# Selecting a crystal from the crystals that contain sulfur by its minimum direct gap

To find a crystal among 8 crystals that contain sulfur with a minimum direct gap of 1.37 eV (within 0.09 eV), candidates were calculated one after another at the DD-PBE0 level using VASP. The geometries were taken from earlier relaxations performed with r2SCAN+D3(BJ).

Each candidate's mean atomic mass, known in advance, is listed below.

| candidate | structure | mean atomic mass (u) |
|---|---|---|
| H16C11S2 | P-1 | 7.3 |
| ZrPt3S8 | P-3m1 | 77.7 |
| GaS | P6_3/mmc | 50.9 |
| GeS2 | P3_121 | 45.6 |
| ZrHf3S8 | P-3m1 | 73.6 |
| SO2 | Aea2 | 21.4 |
| GaS | R3m | 50.9 |
| GeS2 | CdI2 type | 45.6 |

Among crystals that contain sulfur, a higher mean atomic mass has mostly gone with a smaller minimum direct gap in earlier results, and the choice of candidates is guided by this.

Calculated first, GaS (R3m) has a minimum direct gap of 2.76 eV. As the result is too high, ZrHf3S8 was taken next because of its higher mean atomic mass, 73.6 u, and it gives 1.86 eV. With the result above the target, we turned to ZrPt3S8, whose mean atomic mass of 77.7 u is higher, and found 1.39 eV. This crystal is therefore the one that was looked for, and the search ends after three runs.